Which biaxial strain in the (100) plane brings the mean nearest-neighbour distance of B3PN2 (Imm2) to 1.687 Å, give or take 0.004 Å? The calculations below, done with GFN1-xTB in tblite, settle it. Keep in mind that calculations could only be done for 0, +1.2, +2.4 and +3.6 %.

The first run, at +2.4 %, gives 1.680 Å. Here the physics helps: stretching a crystal usually moves its atoms apart. With the current value too low, the search moves to +3.6 %, giving 1.698 Å. The search ends without a match. Results for +2.4 % and +3.6 % bracket 1.687 Å, yet both miss the tolerance. Of the two, +2.4 % is closer (1.680 Å). A linear estimate puts the target at about +2.9 %.